Finding the biaxial strain in the (001) plane that gives Fe2Co3Ni3 (P-4m2) the wanted density

At what biaxial strain in the (001) plane does the density of Fe2Co3Ni3 (P-4m2) come to 9.42 g/cm³ (within 0.01 g/cm³)? To find out, we ran LDA calculations in the unnamed plane-wave code. Runs can only be done at the following settings: -1, -0.5, 0, +0.5 and +1 %.

We start at 0 % and get 9.46 g/cm³. Running +0.5 % next gives 9.42 g/cm³. The choice of side comes from the fact that stretching a crystal usually lowers its density, and the value before it was too high. That meets the target: at +0.5 % we get 9.42 g/cm³, close enough to 9.42 g/cm³. It took two runs in total.